Locating a target ionisation energy among sheets that contain chlorine

The question here is which of 15 sheets that contain chlorine has an ionisation energy of 8.0 eV, within 0.1 eV. The ionisation energy is calculated with r2SCAN+D3(BJ) in GPAW, one candidate at a time. The table below lists the band gap of each candidate, taken from earlier calculations.

| candidate | form | band gap (eV) |
|---|---|---|
| CuCl2 | single layer | 0.8 |
| CaZnCl4 | single layer | 4.9 |
| ZnCl2 | single layer | 5.3 |
| AlClO | 2 layers | 6.9 |
| TiCl3 | 2 layers | 0.6 |
| CaMg2Cl6 | single layer | 6.2 |
| Mg3ICl5 | single layer | 5.9 |
| CdCl2 | single layer | 4.7 |
| ScAlCl6 | 2 layers | 4.3 |
| GaTeCl | 2 layers | 2.7 |
| ZnGeCl6 | single layer | 3.1 |
| Cd2I3Cl | 3 layers | 2.5 |
| Zn3CdCl8 | 2 layers | 4.9 |
| AlCl3 | single layer | 6.3 |
| BeCl2 | 3 layers | 6.5 |

Since earlier results for sheets that contain chlorine show that a larger band gap mostly goes with a higher ionisation energy, this trend serves as a guide in the search. The first candidate is ScAlCl6, and its ionisation energy comes out as 8.4 eV. Since the result is too high, we move to GaTeCl, whose band gap of 2.7 eV is smaller. Its result is 6.9 eV. The value lies below the target, so the next candidate should have a larger band gap. We choose ZnGeCl6 (3.1 eV) and obtain 8.0 eV. This is the crystal that was sought, so the search ends here.